At which biaxial strain in the (0001) plane does the minimum direct gap of MgZnO2 (P-6m2) reach 3.758 eV, within 0.006 eV? Calculations with G0W0@PBE in VASP answer this. The crystal structures were relaxed beforehand with PBEsol, a different method from the one used for these values. Calculations are available only at the following settings: -2, -1, 0, +1 and +2 %.

Our starting point is -2 %, which gives 3.850 eV.

Since the first run already sat at one end of the range of settings and its value was too high, the remaining candidates all lie on one side of it. Of these, 0 % comes next, and it gives 3.777 eV.

The change was in the right direction but not large enough. So we move further, to +1 %, which gives 3.746 eV.

No available setting meets the target. The neighbouring settings 0 % and +1 % give results on either side of 3.758 eV, yet both fall outside the tolerance. The nearest is +1 %, with 3.746 eV, and linear interpolation between the two places the target at about +0.6 %.